The goal is a crystal with a mean nearest-neighbour distance of 2.9886 Å, within 0.0400 Å. The candidates are 15 crystals that contain gallium. We compute them one after another with PBE in the unnamed code.

The table below lists the known mean atomic mass of each candidate.

| candidate | mean atomic mass (u) |
|---|---|
| Ga3InAsPN2 (Cm) | 57.24 |
| Sc3GaN4 (Cmmm) | 32.58 |
| GaIn2Sn3 (I-4m2) | 109.25 |
| YTaGa6 (I4mm) | 86.02 |
| GaIn4Bi5 (I-4m2) | 157.39 |
| AlGaIn2O6 (P-6m2) | 42.23 |
| GaAlSb2 (P3m1) | 85.06 |
| GaAlP2 (P-4m2) | 39.66 |
| Ga5In3Sb8 (Pm) | 104.20 |
| Al3GaIn2As6 (P3m1) | 69.15 |
| YScGa2N4 (Cm) | 41.17 |
| AlGa2N3 (Imm2) | 34.74 |
| TiGa5Co (P4/mmm) | 65.06 |
| YSc2Ga2N5 (R3m) | 38.83 |
| Ga4Sb3As (Amm2) | 89.89 |

In earlier results for crystals that contain gallium, a higher mean atomic mass usually accompanies a larger mean nearest-neighbour distance. Candidates are chosen with this in mind.

The search begins with TiGa5Co. Its mean nearest-neighbour distance is 2.5385 Å. The result is too low. We therefore pick a crystal with a higher mean atomic mass: GaIn2Sn3, at 109.25 u. It gives 2.9967 Å. The target, 2.9886 Å, is thus met by this crystal. In total the search took two runs.